We seek the biaxial strain in the (001) plane at which the strain normal to the plane of NaLaZr2O6 (I-42m) equals -0.75 % to within 0.10 %. The calculations use PET-MAD-S 1.6+D3(BJ) as implemented in UPET. Runs are limited to -2, -1, +1 and +2 %, and no intermediate settings are available.

The initial calculation at -1 % yields 0.56 %.

Physically, a crystal that is stretched in a plane usually gets thinner across it. As the value so far is too high, the next run was made with +2 %, which yields -1.03 %.

As the target lies between what was found at -1 % and at +2 %, the search continues at +1 %, which gives -0.53 %.

The target of -0.75 % falls between the results obtained for +1 % and +2 %, two adjacent settings, and both miss it by more than the tolerance. The search therefore ends with +1 % as the closest setting, at -0.53 %. A straight line through the two results reaches the target near +1.4 %.